Here's the question. At what thickness of a film with (11-20) faces does the electron affinity of MgZnO2 (R3m) reach 3.44 eV, within 0.01 eV? We answer it with PBEsol calculations in VASP. Runs are possible at 4.9, 6.5, 8.1 and 9.7 Å. That's the full list.

First run: 9.7 Å. Result: 3.69 eV. The first run used the extreme setting. Its value came out too high. That leaves one direction. We try 8.1 Å and get 3.63 eV. Right direction, too small a step. Next is 6.5 Å. Result: 3.57 eV. The value moved toward the target but stopped short. So we try 4.9 Å, further along. It gives 3.44 eV. That is inside the tolerance. We end the search after four runs.